Calculations with r2SCAN in GPAW 26.7.0 tell us at which strain along [001] under uniaxial stress the mean nearest-neighbour distance of Ti4Si3Ge (Fmmm) equals 2.6390 Å within 0.0020 Å. The available runs use -2.4, -1.2, 0, +1.2 and +2.4 %, and nothing lies in between.

Starting at 0 %, we find 2.6306 Å. The value is too low, but one run cannot tell us the direction. So we try −2.4 % and obtain 2.6497 Å. A linear estimate from the last two runs puts the target near −1.1 %. We run the nearest available setting, −1.2 %, and obtain 2.6398 Å. The search ends here, since the result matches 2.6390 Å within the tolerance.

The table below lists every run described above, in the order in which we make them.

```
strain (%),mean nearest-neighbour distance (Å)
0,2.6306
-2.4,2.6497
-1.2,2.6398
```